The aim is the biaxial strain in the (111) plane at which Mn4C (Pm-3m) has a mean nearest-neighbour distance of 2.0171 Å, within 0.0010 Å. Runs with SevenNet-l3i5 in SevenNet are used to find it. The available settings are limited to -3, -2, -1 and 0 %.

Starting at -1 % gives a value of 2.0277 Å. So far the value was too high. The next setting, -3 %, lies on the side indicated by the fact that stretching a crystal usually moves its atoms apart. Its result was 2.0082 Å. A linear estimate from the last two results puts the target near -2.1 %. The closest setting is -2 %, which gives 2.0176 Å. The value is close enough to the target, so no further run is needed. The search took three runs.